We search 12 films that contain zinc for one with a work function of 4.978 eV, within 0.060 eV. Each candidate is calculated separately with r2SCAN in the unnamed code.

Here is the mean nearest-neighbour distance of each candidate, taken from earlier calculations.

| candidate | crystal structure | film | mean nearest-neighbour distance (Å) |
|---|---|---|---|
| Sr3Zn3Ag4Au11(100) | – | 11 Å, Ag at the surface | 2.784 |
| Na6ZnSn2(010) | C2/m | 8.2 Å | 2.903 |
| Zn2Cu2AgAuPt2(110) | – | 9 Å, Au at the surface | 2.596 |
| ZnNiSe2(11-20) | R-3m | 5.4 Å | 2.433 |
| Th3LaZn2(110) | Fmm2 | 4.8 Å | 2.932 |
| Zn3Ru(100) | – | 7 Å, Zn at the surface | 2.548 |
| ZnGaAu(10-10) | P-62m | 6.3 Å | 2.600 |
| Zn2Al7(10-10) | P-31m | 12.7 Å | 2.742 |
| MgZnPd2(101) | – | 9 Å, Mg at the surface | 2.598 |
| LaMg2Zn2(100) | I4/mmm | 4.3 Å | 2.718 |
| SrZnAu5(100) | I-4m2 | 10.7 Å | 2.791 |
| Zn2CdCu2AgPt2(110) | – | 9 Å, Cd at the surface | 2.595 |

Earlier results show a trend for films that contain zinc. A larger mean nearest-neighbour distance usually comes with a smaller work function. We choose candidates with this in mind.

1. First candidate: Sr3Zn3Ag4Au11(100), with 4.111 eV.
2. Since the result is too low, the next candidate has a smaller mean nearest-neighbour distance: Zn2Cu2AgAuPt2(110), at 2.596 Å, giving 4.986 eV.

That is the crystal we were after. The search ends.